Finding the biaxial strain in the (100) plane at which BaSrZr2O6 (Amm2) reaches a wanted minimum direct gap

At which biaxial strain in the (100) plane does the minimum direct gap of BaSrZr2O6 (Amm2) reach 3.62 eV, within 0.01 eV? We answer this with PBEsol calculations in VASP. Runs can be performed at -2, -1, 0, +1 and +2 %, but not at any intermediate setting.

Our first run is at 0 % and gives 3.49 eV. The result falls short of the target, and with one point the direction is unclear. At +1 % we obtain 3.54 eV. Drawing a straight line through the latest two points puts the target near +2.6 %. At +2 %, the closest setting, the result is 3.62 eV. This meets the target: at +2 %, the result is 3.62 eV, after three runs.